# Solving for strain along [0001] under uniaxial stress at a prescribed density of AlCo2Ag2As (P3m1)

The strain along [0001] under uniaxial stress is sought at which the density of AlCo2Ag2As (P3m1) comes to 7.713 g/cm³, within 0.009 g/cm³. The density is calculated with PBE in GPAW. Given: calculations can be carried out at 0, +1.5, +3 and +4.5 % and at no intermediate or further setting.

Starting at 0 %: 7.822 g/cm³. It is known that stretching a crystal usually lowers its density. With the value too high, the search moves to +3 %, which gives 7.708 g/cm³. The target is 7.713 g/cm³, and this result is within the tolerance. Total: two runs.